Here the search runs over 10 crystals that contain selenium. The aim is a Fermi velocity of 5.668 ×10⁵ m/s, within 0.300 ×10⁵ m/s, and each candidate is calculated separately with LDA in Quantum ESPRESSO. A word on the structures: they were relaxed with r2SCAN before the calculations reported here.

The mean atomic mass is already known for all candidates. It is listed in the following table.

```
candidate    structure  mean atomic mass (u)
ZnCuSe2            R3m                  71.7
TiSe         NiAs type                  63.4
CuSe       zinc blende                  71.3
Pt2SeO          P4/mmm                 121.3
ZnPtTeSe        P4/mmm                 116.8
Cd2TeSe         P4/mmm                 107.8
PtGeTeSe        P4/mmm                 118.6
CdCuSe2            R3m                  83.5
LiMoSe2           R-3m                  65.2
ZnSe         NiAs type                  72.2
```

The choice is guided by what earlier results show for crystals that contain selenium: a higher mean atomic mass usually comes with a higher Fermi velocity. First we calculate TiSe, which gives 2.428 ×10⁵ m/s. The result lies below the target. We therefore turn to a crystal with a higher mean atomic mass, namely CdCuSe2 (83.5 u), and obtain 4.053 ×10⁵ m/s. A linear estimate from the last two results places the target near a mean atomic mass of 103.5 u. The closest candidate left is Cd2TeSe, with 107.8 u. It yields 4.686 ×10⁵ m/s. Too low. Following the rule of thumb, we choose ZnPtTeSe, whose mean atomic mass of 116.8 u is higher, and find 9.436 ×10⁵ m/s. Taken as a whole, the search leads to a plain conclusion. According to both the results and the rule that steered the search, a crystal meeting the target of 5.668 ×10⁵ m/s would need a mean atomic mass between 107.8 u and 116.8 u. None of the remaining candidates has a mean atomic mass in that range, so no further run followed the four runs already made. Of the crystals computed, Cd2TeSe came closest, with 4.686 ×10⁵ m/s.